At what biaxial strain in the (001) plane does GeSb (rock salt) reach a density of 6.080 g/cm³, within 0.020 g/cm³? To find out, I run calculations with PBE in SIESTA. Runs are possible only at the following settings: 0, +1, +2 and +3 %.

Starting at 0 %, the calculation gives 6.391 g/cm³.

The value so far is too high. Since stretching a crystal usually lowers its density, the next run moves to +1 %, which gives 6.278 g/cm³.

The straight line through the two latest points crosses the target at roughly +2.8 %. At +3 %, the nearest setting, the value is 6.069 g/cm³.

This meets the target of 6.080 g/cm³ within the tolerance, which ends the search.